Find the biaxial strain in the (110) plane for which the band gap of TiSiC2 (P-4m2) is 0.41 eV, to within 0.01 eV. The band gap comes from PBEsol calculations in Quantum ESPRESSO 7.5. The available settings are -2.4, -1.6, -0.8 and 0 %. There are no runs at any other setting.

Starting point: 0 %, which gives 0.36 eV. We started at one end of the settings and landed too low. So the search continues on the only side left, with -1.6 %, giving 0.45 eV. Draw a straight line through the last two points: it hits the target near -0.89 %. We take -0.8 %, the closest setting, and get 0.41 eV. Inside the tolerance. The search finishes after three runs.